We want to know at which pressure the density of CuAg2Sn (P3m1) comes to 9.15 g/cm³, give or take 0.05 g/cm³. The calculations were done with PET-OMat-S in UPET 0.3.1. Keep in mind that we can run it at 0, 2.5, 5 and 10 GPa, and at no other setting.

The first run was at 0 GPa, with a result of 8.89 g/cm³.
Up to now the value is too low. It is known that pressure raises the density. Following that, the search moves on to 2.5 GPa, where the result is 9.17 g/cm³.
That meets the target within the tolerance, so there was no need to go further. In all, the search used two runs.
Interpolating between the runs, exactly 9.15 g/cm³ would be reached at about 2.32 GPa.